**Which of the crystals that contain indium has the wanted band gap**

The aim is to find, among 15 crystals that contain indium, one with a band gap of 0.39 eV, within 0.07 eV. Candidates are calculated one at a time with PBEsol in Quantum ESPRESSO. For every candidate, the mean atomic mass is known in advance:

| candidate | mean atomic mass (u) |
|---|---|
| InAg3 (Cmmm) | 109.61 |
| In6As4PN (Pmm2) | 86.13 |
| Sc2AlInN4 (P-4m2) | 35.97 |
| In2PN (Pmn2_1) | 68.66 |
| Sc3InN4 (Cmmm) | 38.21 |
| YGaIn2N4 (P3m1) | 55.54 |
| Ga2In3SbAs4 (Imm2) | 90.54 |
| NbInO4 (P-4m2) | 45.29 |
| Ga4In4TeSe6S (Amm2) | 85.73 |
| AlGa2InAs3P (Pm) | 67.12 |
| MgZrInIr (F-43m) | 105.64 |
| Al2GaIn2N5 (I-4m2) | 42.34 |
| Al3GaInAs5 (Pm) | 64.01 |
| Ga4InSb5 (I-4m2) | 100.25 |
| Al2Ga2InAs3P2 (Pm) | 59.49 |

Earlier results for crystals that contain indium show that those with a higher mean atomic mass mostly have a smaller band gap, and this guides the choice.

First, InAg3 is calculated, giving 0.00 eV. Too low. Next comes Ga2In3SbAs4, whose mean atomic mass is lower at 90.54 u, and it gives 0.00 eV. Since the result is too low, In2PN is chosen for its lower mean atomic mass (68.66 u). It gives 0.00 eV. YGaIn2N4 follows, as its mean atomic mass of 55.54 u is lower and the last result was too low. The result is 0.42 eV. This is within the tolerance of the target, so this crystal is the one sought.